### Adjusting the share of Sn replaced by Nb to reach a required work function of SnS2 (single layer)

At which share of Sn replaced by Nb does the work function of SnS2 (single layer) come to 5.847 eV, within 0.020 eV? This was determined from PBEsol calculations in the unnamed code. Calculations can be carried out at 25, 50, 75 and 100 % only.

Starting at 75 %, the result is 5.457 eV. The value is below the target. Since a single run does not show which way to go, a second one was made at 100 %, giving 5.410 eV. The direction was wrong. At 50 %, on the other side, 5.685 eV is obtained. The linear estimate based on the last two points is about 21 %. Since 25 % is the nearest setting that can be used, it was run next and yields 5.840 eV. With this, the tolerance is satisfied and the search was stopped.

Each of the runs discussed above is collected in the table that follows, ordered as they were run.

```
share replaced (%),work function (eV)
75,5.457
100,5.410
50,5.685
25,5.840
```